We want a crystal with an effective electron mass of 0.354 mₑ, within 0.030 mₑ, from a list of 14 crystals of four elements. Method: PBEsol+D3(BJ), program: SIESTA 5.4.2, one candidate per run. For a start, here is the minimum direct gap of each candidate from earlier calculations.

```
candidate           minimum direct gap (eV)
InBSbP (R3m)                          0.863
LiBiBr2Cl2 (Cmmm)                     2.679
LuAlGa2O6 (Cm)                        2.754
Zn3Cd3Te5S (P3m1)                     0.581
BaCaC2O6 (R-3m)                       4.298
SrCdS2O8 (Amm2)                       3.412
BaSrPb2O6 (Imm2)                      0.426
Mg3BeHg3S7 (R3m)                      0.732
Mg6Cd2SeS7 (Cm)                       2.436
Zn2HgTe2Se (I-4m2)                    0.381
Cs2NaBiF6 (Fm-3m)                     5.195
MgCdH4O4 (C2/m)                       3.027
Cs2InBiF6 (Fm-3m)                     1.583
GaBSbP (R3m)                          1.358
```

In earlier results for crystals of four elements, those with a larger minimum direct gap mostly showed a larger effective electron mass. So we lean on the minimum direct gap when choosing.

We started with Zn3Cd3Te5S. Its effective electron mass comes out at 0.099 mₑ. That falls short. Trying a larger minimum direct gap with Cs2InBiF6 (1.583 eV) gives 0.380 mₑ. That matches 0.354 mₑ within the tolerance, so this is our crystal.